For MnFe2Si (Heusler), we look for the strain along [111] under uniaxial stress that brings the density to 7.60 g/cm³, allowing a tolerance of 0.01 g/cm³. Each run is a calculation with PBEsol in Quantum ESPRESSO 7.5. The calculations are limited to a fixed set of settings, namely -2, -1, 0, +1 and +2 %, and no values in between are available.

We begin at -2 % and obtain 7.78 g/cm³.

The value so far is too high. Since stretching a crystal usually lowers its density, the next setting should lie on the side this indicates, and so we take -1 %, which gives 7.73 g/cm³.

The straight line through the two most recent results crosses the target close to +1.6 %. So we run at +2 %, the nearest setting, and get 7.60 g/cm³.

The result is close enough to the target of 7.60 g/cm³, and no further runs are needed.